Finding the biaxial strain in the (110) plane that gives Ni3Si (Cu3Au type) a chosen Fermi velocity

The goal is to find the biaxial strain in the (110) plane that gives Ni3Si (Cu3Au type) a Fermi velocity of 1.481 ×10⁵ m/s, within 0.002 ×10⁵ m/s. Calculations with LDA in FLEUR MaX-R8.1 are used for this. Before these calculations, all structures were relaxed with r2SCAN. The set of possible settings is -2, -1, 0, +1 and +2 %, and no others can be run.

At 0 %, the first run gives 1.496 ×10⁵ m/s.

This is too high. One result is not enough to tell which way to change the setting. I therefore tried -2 %, which gives 1.556 ×10⁵ m/s.

The last change took the value further from the target. The next setting, +2 %, lies in the opposite direction. It gives 1.476 ×10⁵ m/s.

The target is bracketed by the runs at 0 % and +2 %. A run in between, at +1 %, gives 1.480 ×10⁵ m/s.

This value is close enough to 1.481 ×10⁵ m/s. No further runs are needed.